**Steering the mean nearest-neighbour distance of ScNbNi2 (Pm) with the strain along [100] under uniaxial stress**

This search looks for the strain along [100] under uniaxial stress that gives ScNbNi2 (Pm) a mean nearest-neighbour distance of 2.5872 Å, within 0.0008 Å. Each run is a calculation with PBEsol in VASP. Runs were possible at a fixed set of values, namely -2.4, -1.2, 0, +1.2 and +2.4 %.

We start at +2.4 %. The result is 2.5800 Å. Starting at one end of the range gave a value below the target. The search can now only go in one direction. It continues with +1.2 %. The result there is 2.5876 Å.

That is within the tolerance, so the search ends here. Interpolation between the runs suggests that +1.26 % would give exactly 2.5872 Å.